### Finding the share of Ca replaced by Mg at which CaO (rock salt) attains a chosen volume per atom

The aim here is to find at which share of Ca replaced by Mg the volume per atom of CaO (rock salt) comes to 10.93 Å³, within 0.20 Å³. I answer this with PBE calculations in Quantum ESPRESSO. Calculations can be carried out only at the following settings: 0, 25, 50, 75 and 100 %.

I began at 50 % and obtained 12.09 Å³. The result is too high, but one point cannot show the direction of change, so I added a run at 0 %. This gave 14.04 Å³. A linear estimate from the last two runs places the target near 80 %. I therefore ran at 75 %, the closest setting available, and obtained 10.94 Å³. This is close enough to 10.93 Å³ to fall within the tolerance, so no further runs were needed.